### A target effective hole mass among crystals with the cubic perovskite structure

The target is an effective hole mass of 0.733 mₑ, with a tolerance of 0.020 mₑ, among 11 crystals with the cubic perovskite structure. Each candidate is calculated in turn with PBEsol in VASP.

Earlier calculations give the minimum direct gap for every candidate, as listed here.

\begin{tabular}{lr}
\hline
candidate & minimum direct gap (eV) \\
\hline
NaCdCl3 & 2.6 \\
CsMgF3 & 6.9 \\
CsPbBr3 & 1.4 \\
YAlO3 & 3.4 \\
CsPbF3 & 2.6 \\
CsPbI3 & 1.2 \\
KPbBr3 & 1.4 \\
ZrSnO3 & 1.7 \\
CsCdCl3 & 2.2 \\
CsGeBr3 & 0.3 \\
RbPbBr3 & 1.4 \\
\hline
\end{tabular}

Among crystals with the cubic perovskite structure, a larger minimum direct gap has mostly gone with a larger effective hole mass in earlier results, and the search uses this as a guide.

1. A first calculation for CsPbBr3 yields an effective hole mass of 0.135 mₑ.
2. Since the value is below the target, a candidate with a larger minimum direct gap is chosen: YAlO3, at 3.4 eV. Its result is 0.723 mₑ.

With this result, the search has found its crystal.